Screening of crystals of three elements for a target maximum zone-centre phonon frequency without LO shift

We sought, among 15 crystals of three elements, a crystal with a maximum zone-centre phonon frequency without LO shift of 355.93 cm⁻¹, within 10.00 cm⁻¹. The maximum zone-centre phonon frequency without LO shift was calculated for one candidate at a time with PET-OMat-S in UPET 0.3.1. For reference, the values of bulk modulus obtained in earlier calculations are summarised below for all candidates.

\begin{tabular}{lrr}
\hline
candidate & structure & bulk modulus (GPa) \\
\hline
MnGa2Fe & P4/mmm & 99 \\
NaLiPd6 & C2/m & 108 \\
GdYGe2 & Amm2 & 68 \\
MgTa11Si8 & P4/m & 190 \\
MgCoO2 & Pmn2\_1 & 124 \\
Zr3Hf2In & P-6m2 & 93 \\
MgTiHg6 & P-6m2 & 52 \\
NbAl2Ru3 & Cmmm & 212 \\
Ni2SiGe & P2\_1 & 144 \\
MnCrBi2 & P-3m1 & 56 \\
NbRu3Si2 & P4/mmm & 235 \\
CaLiGa & P-6m2 & 26 \\
Ga2Ni3Sn2 & C2/m & 90 \\
Ta2NbSi6 & C222 & 178 \\
Al5RhMo2 & P4/mmm & 154 \\
\hline
\end{tabular}

Earlier results for crystals of three elements show that those with a higher bulk modulus mostly have a higher maximum zone-centre phonon frequency without LO shift, and this trend was used to guide the choice of candidates.

The first candidate is Zr3Hf2In, for which the maximum zone-centre phonon frequency without LO shift comes out at 181.15 cm⁻¹. The value lies below the target. The next candidate, MgTa11Si8, has a higher bulk modulus of 190 GPa and yields 454.41 cm⁻¹. The last two results, connected by a straight line, point to a bulk modulus of around 155 GPa. Of those remaining, Al5RhMo2 lies nearest at 154 GPa and yields 355.62 cm⁻¹. The search thus ends with this crystal, whose value agrees with the target of 355.93 cm⁻¹ within the tolerance.